The aim was to find the pressure at which the volume per atom of TiSi (Pnma) reached 14.42 Å³ within 0.08 Å³. This was determined from PBE calculations in VASP. The grid of settings comprised 0, 5, 10 and 20 GPa only.

At 0 GPa, the initial calculation yielded 14.91 Å³. The run so far had given a value that was too high. The next setting, 10 GPa, was taken on the side indicated because pressure lowers the volume per atom. It yielded 14.03 Å³. According to a linear estimate based on the last two runs, the target lay at about 5.6 GPa. The next run was therefore made at 5 GPa, giving 14.44 Å³. With this result inside the tolerance, the search ended.